Which pressure gives MgAg (CsCl type) a Fermi velocity of 13.071 ×10⁵ m/s, within 0.020 ×10⁵ m/s, is the question here, and calculations with PBEsol in VASP 6.6.1 settle it. Only the settings 0, 4, 8, 12 and 16 GPa enter the calculations, so the answer must come from among them.

At 16 GPa, the first calculation yields 13.207 ×10⁵ m/s. With the first run at the edge of the range and its value too high, every remaining candidate lies on one side. The search turns to 12 GPa and obtains 13.137 ×10⁵ m/s. Drawing a straight line through the two latest results puts the target near 8.2 GPa. At 8 GPa, the closest setting on offer, the result is 13.059 ×10⁵ m/s. This meets the target of 13.071 ×10⁵ m/s within the tolerance, so no further runs are needed.